Selection of crystals that contain gallium by band gap

The task is to identify which of 15 crystals that contain gallium has a band gap of 0.40 eV, within 0.04 eV. The band gap is calculated for one candidate at a time with LDA in FLEUR. The geometries were taken from an earlier relaxation with PBE+D3(BJ).

The mean atomic masses of the candidates are known beforehand and are tabulated below.

| candidate | structure | mean atomic mass (u) |
|---|---|---|
| GaInSeS | P-3m1 | 73.9 |
| GaCuI2Br2 | C2/m | 91.1 |
| Ga2In2Se3S | P3m1 | 79.8 |
| GaInS2 | P-3m1 | 62.2 |
| GaInS2 | Pm | 62.2 |
| GaInSe2 | P-3m1 | 85.6 |
| Al2Ga2Te2SeS | P3m1 | 70.0 |
| GaSbTe3 | R3m | 114.9 |
| VGaSe2S2 | P2/m | 57.1 |
| Ga2TeSe | R3m | 86.5 |
| GaInSe2 | P6_3mc | 85.6 |
| GaInTe2 | P-3m1 | 109.9 |
| Ga2Te2S | R3m | 85.3 |
| GaN | P6_3mc | 41.9 |
| Ga2SeS | P3m1 | 62.6 |

Within crystals that contain gallium, earlier results show a smaller band gap for most of those with a higher mean atomic mass. This serves as a guide in choosing among the candidates. A first calculation, for GaSbTe3, gives 0.00 eV. With the result too low, a candidate with a lower mean atomic mass is selected, namely GaCuI2Br2 at 91.1 u. It yields 0.00 eV. Since the result falls short of the target, the next candidate should have a lower mean atomic mass. This is Al2Ga2Te2SeS (70.0 u), which gives 0.59 eV. Drawing a straight line through the two most recent results gives a mean atomic mass of roughly 76.8 u. Among those left, GaInSeS (73.9 u) is nearest and yields 0.42 eV. The search is therefore complete, with this crystal as the result after four runs.